Using GPAW 26.7.0 with r2SCAN, we search for the biaxial strain in its plane that gives AlCl3 (single layer) an ionisation energy of 8.26 eV, accepting any result within 0.01 eV of this value. Only the settings -2, -1, 0, +1 and +2 % are admissible in the runs, which means that the search proceeds over these values alone.

The search opens with a run at +2 %, which gives 8.40 eV. With the first run placed at the outermost setting and its result above the target, every remaining candidate lies on one side. The next step is +1 %, and it gives 8.35 eV. Drawing a straight line through the two most recent results, we estimate that the target is reached near -0.8 %. We therefore run at -1 %, the closest available setting, and obtain 8.26 eV. That is close enough to the target, so the search stops at this point, having taken three runs.